# Finding the biaxial strain in the (001) plane at which HfGeO4 (I4_1/a) reaches a set band gap

For HfGeO4 (I4_1/a) I look for the biaxial strain in the (001) plane that brings the band gap to 3.87 eV, give or take 0.03 eV, using PBEsol in Quantum ESPRESSO. I can only run the calculations at -1.2, 0, +1.2 and +2.4 %.

Starting point: +1.2 %, giving 4.11 eV.
Too high. With a single run I cannot tell the direction, so I make a second run at −1.2 %, which gives 4.39 eV.
Drawing a straight line through the last two results, I expect the target near +3.3 %. I run the closest setting, +2.4 %, and get 3.88 eV.
The result matches the target of 3.87 eV closely enough, so I end the search.